We want to find the biaxial strain in the (001) plane at which the minimum direct gap of MgTaNbO6 (P4_2nm) comes to 2.357 eV, to within 0.007 eV, using PBEsol calculations in CP2K. Only the settings 0, +0.75, +1.5 and +2.25 % are available for runs.

A first run at 0 % yields 2.505 eV. The first run already used the setting at the end of the range, and its value came out too high. Only settings on one side remain, so the next run used +1.5 %, which gave 2.401 eV. Taking a straight line through the last two runs, we expect the target near +2.13 %. The run at +2.25 %, the nearest setting available, gives 2.361 eV. This result is inside the tolerance, so the search is complete.